Finding a target maximum atomic spin moment among films with (11-20) faces

8 films with (11-20) faces. Looking for a maximum atomic spin moment of 2.92 μB (within 0.09 μB). One calculation per candidate, PBE in SIESTA.

Mean nearest-neighbour distance of the candidates, from earlier calculations:

```
candidate       crystal structure                    film  mean nearest-neighbour distance (Å)
KCrS2(11-20)                 R-3m                   3.6 Å                                 2.52
V2PSe(11-20)                    –   7 Å, P at the surface                                 2.40
V2SeS(11-20)                    –   7 Å, S at the surface                                 2.43
VSe(11-20)                      –  7 Å, Se at the surface                                 2.53
NiAg(11-20)               WC type                   6.8 Å                                 2.50
FeNi(11-20)               WC type                   4.9 Å                                 2.43
CdNiSe2(11-20)                R3m                   4.1 Å                                 2.39
AlCoNi(11-20)                P3m1                   6.5 Å                                 2.40
```

Earlier results on films with (11-20) faces: mean nearest-neighbour distance and maximum atomic spin moment mostly rise together. A larger mean nearest-neighbour distance usually means a larger maximum atomic spin moment. This guides which candidate to try.

First calculation, CdNiSe2(11-20): 0.61 μB.

Too low a result points to a larger mean nearest-neighbour distance, and KCrS2(11-20), at 2.52 Å, is calculated next, yielding 2.94 μB.

The crystal we looked for is found. The search ends.